### Reaching a wanted density in Mg2AsI (P3m1): a scan of the biaxial strain in the (0001) plane

For Mg2AsI (P3m1), the biaxial strain in the (0001) plane is varied until the density reaches 3.36 g/cm³ within 0.01 g/cm³, with each run calculated by PBEsol in VASP 6.6.1. At settings other than -2.25, -1.5, -0.75 and 0 %, no runs could be done.

We start at -2.25 %, which gives 3.43 g/cm³.

Up to this point the value was too high. It is known that stretching a crystal usually lowers its density, so the search moved to -0.75 % and obtained 3.36 g/cm³. This meets the target within the tolerance, which ended the search.